# Finding the pressure that gives TiPdGe (half-Heusler) the wanted volume per atom

To find the pressure that brings the volume per atom of TiPdGe (half-Heusler) to 16.35 Å³, within a tolerance of 0.10 Å³, a sequence of LDA calculations was run with SIESTA 5.4.2. Because runs can be performed only at 0, 5, 10 and 20 GPa, the discussion that follows is confined to these settings.

A calculation at 20 GPa provides the starting value of 15.08 Å³. The result so far was too low, and since pressure lowers the volume per atom, the next run used 10 GPa, which gave 15.76 Å³.

On a linear estimate the target lies at about 1.3 GPa, and at 0 GPa, the nearest setting available, one obtains 16.65 Å³. Linear estimation from the two most recent results places the target near 3.4 GPa. The closest setting on offer is 5 GPa, where the result is 16.17 Å³. Although the neighbouring settings 0 GPa and 5 GPa bracket the target of 16.35 Å³, neither result lies within the tolerance, so no setting meets the requirement. Of the two, 5 GPa comes closest with 16.17 Å³, and linear interpolation places the target at about 3.1 GPa.